**Searching crystals of space group P3m1 for a target Young's modulus**

Among 11 crystals of space group P3m1, the one with a Young's modulus of 57.3 GPa, within 8.0 GPa, is sought. The Young's modulus is calculated for one candidate at a time, with MACE-MPA-0 in MACE 0.3.16.

Earlier work provides volume per atom for each candidate, as listed in the following table.

```
candidate	volume per atom (Å³)
GeSn3C2	20.00
CuAgPtIr	15.05
CoPb2TeSe2	25.18
Mn2BeSeS2	19.92
ScGa4InN6	12.81
Li3Ag3AsP	17.21
Nb4VAlN6	10.19
AlIn2Sb2N	26.65
In2Ni2Au	17.50
Ni3PtRu3Ge4	14.21
Si2PbC3	13.05
```

For crystals of space group P3m1, earlier results indicate that a larger volume per atom mostly goes with a lower Young's modulus. The candidates are chosen with this in mind. The search begins with CuAgPtIr. It gives 159.4 GPa. The value is too high. The next candidate, GeSn3C2, has a larger volume per atom (20.00 Å³). For it, 60.8 GPa is obtained. This crystal is accordingly the one looked for, and no further crystals are examined.